The aim here is to find the biaxial strain in the (001) plane for which Fe2Ni3Pt3 (P4mm) has a strain normal to the plane of −2.595 %, to within 0.200 %. Calculations were carried out with UPET 0.3.1 at the PET-OMat-S level. Runs are available at -2, -1, +1 and +2 % and at no other settings.

Starting at +1 %, we obtain −1.237 %.

Given that a crystal that is stretched in a plane usually gets thinner across it, and that the value found so far is too high, the search continues at +2 %. The result there is −2.570 %.

This lies within the tolerance, and the search ends here.